This entry identifies which of 10 crystals of space group P4mm has a degree of spin polarisation near the Fermi level of 67.53 %, within 2.00 %. It calculates the degree of spin polarisation near the Fermi level for one candidate at a time with WC in FLEUR MaX-R8.1. The calculations use crystal structures relaxed beforehand with another method, PBEsol.

For every candidate, the mean atomic mass is already known and appears in the table.

| candidate | mean atomic mass (u) |
|---|---|
| Fe3CoNiPt | 80 |
| Co3Ni3Pt2 | 93 |
| Cd2Fe3Co3C2 | 59 |
| CdFePtPb | 143 |
| MnFe2Ni5Pt2 | 85 |
| MnFeCoPd | 69 |
| PrScZnAg | 90 |
| AlCoCu2 | 53 |
| Co2NiPt | 93 |
| CoCu2Sn | 76 |

Among crystals of space group P4mm, a higher mean atomic mass mostly goes with a higher degree of spin polarisation near the Fermi level, according to earlier results. The search uses this to choose candidates.

A calculation for Cd2Fe3Co3C2, the first candidate, gives a degree of spin polarisation near the Fermi level of 61.15 %. Too low. A candidate with a higher mean atomic mass follows, namely MnFeCoPd at 69 u, and yields 51.71 %. With MnFeCoPd, the result drifts away from the target, so the rule based on the mean atomic mass does not hold here. Since the value lies below the target, the search picks MnFe2Ni5Pt2, whose mean atomic mass of 85 u is higher. It gives 32.41 %. Against the rule of thumb, MnFe2Ni5Pt2 lands further from the target. The mean atomic mass is not all that counts. Since the value lies below the target, the search picks CdFePtPb, whose mean atomic mass of 143 u is higher. It gives 67.67 %. This matches the target of 67.53 %, and the search ends after four runs.